Screening crystals that contain cobalt for volume per atom

Among 8 crystals that contain cobalt, one with a volume per atom of 12.376 Å³ within 0.050 Å³ is sought. Candidates are calculated one after another using PBEsol in VASP 6.6.1.

The table below lists the candidates together with their known mean atomic mass.

```
candidate	structure	mean atomic mass (u)
Co2Sb2PS	Pm	70.74
CoRu	NiAs type	80.00
Fe2CoAu	Pmmm	91.90
CoRhRu	I4mm	87.64
Al4Co2NiIr	P4/mmm	59.59
Fe2CoNi	Pmma	57.33
Co2CuRu	Imm2	70.62
MnFe6CoPt2	P4mm	83.91
```

Earlier results for crystals that contain cobalt show that those with a higher mean atomic mass mostly have a larger volume per atom. This trend guides the choice of candidates. For the first candidate, Al4Co2NiIr, the calculation gives 12.004 Å³. A result below the target calls for a crystal with a higher mean atomic mass. The next candidate, Co2CuRu (70.62 u), gives 11.430 Å³. The result for Co2CuRu moved away from the target, contrary to the rule of thumb, so the mean atomic mass does not determine the outcome alone. The search continues. As the result falls short of the target, the next candidate has a higher mean atomic mass. This is MnFe6CoPt2, at 83.91 u, which gives 11.848 Å³. Since the result is too low, CoRhRu is chosen next for its higher mean atomic mass (87.64 u). Its calculation yields 12.349 Å³. This crystal is therefore the one sought, and the search ends.